**MgS (rock salt): share of S replaced by Se required for a target bulk modulus**

The aim is the share of S replaced by Se that brings the bulk modulus of MgS (rock salt) to 63.3 GPa, within 0.4 GPa. Calculations with PET-OMAD-S in UPET 0.3.1 answer this. Computations were restricted to 0, 50, 75 and 100 %.

At 0 %, the first run yields 71.3 GPa.

The first run, at the limit of the available settings, gave too high a value. Only the settings on one side are left, and 75 % is tried next: 67.1 GPa.

The result moved toward the target without reaching it, so we continue to 100 %, which gives 63.1 GPa.

This is within tolerance of the target, and the search ends.